### Controlling the transverse strain of LaGa2Ag3O6 (C2/m) with the strain along [100] under uniaxial stress

The question here is at which strain along [100] under uniaxial stress the transverse strain of LaGa2Ag3O6 (C2/m) comes to -0.25 %, to within 0.05 %. Calculations with PET-OMat-S in UPET are used to find it. For this question, results are available only for -2, -1, +1 and +2 %.

A first run at -2 % gives a value of 0.54 %.

We know that a crystal that is stretched in one direction usually shrinks across it. With the current value too high, this points to -1 % as the next setting, and the run there gives 0.26 %.

A straight line through the last two runs reaches the target at about +0.8 %. The nearest setting available is +1 %, which gives -0.25 %.

The result is within the tolerance of the target value, so no further runs are needed. In total the search took three runs.